This page records a search for the share of Cd replaced by Mg at which the volume per atom of CdSe (zinc blende) comes to 27.575 Å³, with a tolerance of 0.080 Å³. All runs use LDA in CP2K 2026.2. The set of possible runs is fixed: 0, 25, 50, 75 and 100 %.

We start at 100 %, which gives 25.912 Å³. The first run used the setting at one end of the range, and its value came out too low. That leaves only the settings on one side, so 50 % is tried next. It gives 26.727 Å³. The direction was right but the step too short. A run further on, at 25 %, gives 27.141 Å³. That was a move in the right direction, though not far enough, so we go on to 0 %, which gives 27.532 Å³. The result lies within the tolerance, which ends the search after four runs.